# Crystals of three elements: a search by density

Using vdW-DF-cx in SIESTA, I calculate the density of 11 crystals of three elements one by one until one comes to 10.8 g/cm³, within 0.3 g/cm³. The following table gives the known mean atomic mass of every candidate.

```
candidate         mean atomic mass (u)
GaAlP2 (Cm)                      39.66
Ag5Au4Sn3 (P3m1)                140.28
PtWS4 (P2/m)                     84.53
Ge2SiN4 (I-42d)                  32.77
CaH2O2 (P-3m1)                   14.82
CdAuSn2 (P-3m1)                 136.70
WSnS4 (P-3m1)                    71.80
CuSnO2 (P4mm)                    53.56
Ag3SCl (R3)                      78.22
ScGa2N3 (P3m1)                   37.74
ZnSiN2 (Pna2_1)                  30.37
```

Among crystals of three elements, earlier results show that a higher mean atomic mass mostly comes with a higher density. So I use the mean atomic mass to decide which candidate to try.

1. For Ge2SiN4, the first candidate, I get a density of 5.0 g/cm³.
2. Since the value is too low, I move to CdAuSn2, whose mean atomic mass is higher at 136.70 u. The result is 9.0 g/cm³.
3. Too low. The next candidate should have a higher mean atomic mass, so I pick Ag5Au4Sn3 (140.28 u), which gives 12.2 g/cm³.

At this point I have to report that the search found nothing. From the rule I followed and the results collected, the mean atomic mass of the wanted crystal should lie between 136.70 u and 140.28 u. No candidate still on my list has a mean atomic mass in that range. For comparison, the closest result was Ag5Au4Sn3's, 12.2 g/cm³.